## Strain along [11-20] under uniaxial stress as a control on the Fermi velocity of MoP (WC type)

For MoP (WC type), the question is which strain along [11-20] under uniaxial stress yields a Fermi velocity of 6.523 ×10⁵ m/s within 0.006 ×10⁵ m/s. Calculations with PBEsol, carried out in SIESTA 5.4.2, provide the answer. No settings other than -1.5, -1, -0.5 and 0 % were considered in the runs.

The first run, at 0 %, gives 6.403 ×10⁵ m/s. Starting from an end setting, the search obtained a value below the target, so only settings on the opposite side remain under consideration. Of these, -0.5 % is taken next and gives 6.450 ×10⁵ m/s. From a linear estimate based on the last two runs, the target should lie near -1.28 %. A run at the nearest available setting, -1.5 %, gives 6.526 ×10⁵ m/s. That result is close enough to the target, so no further runs are needed. In total the search took three runs.